**Si (diamond): setting the Young's modulus by share of Si replaced by Ge**

The aim is to find the share of Si replaced by Ge at which the Young's modulus of Si (diamond) reaches 141 GPa, to within 2 GPa. Calculations with r2SCAN in VASP 6.6.1 are used for this. No settings other than 0, 25, 62.5, 75 and 100 % are available for calculation.

Starting at 25 % gives 161 GPa. This is too high, and one run does not show which way to move, so a second run is made at 62.5 %. It gives 148 GPa. Drawing a straight line through the last two results gives about 83 %, so the next run is at 75 %, the nearest setting. It gives 142 GPa. The result is close enough to the target, and no further runs are needed.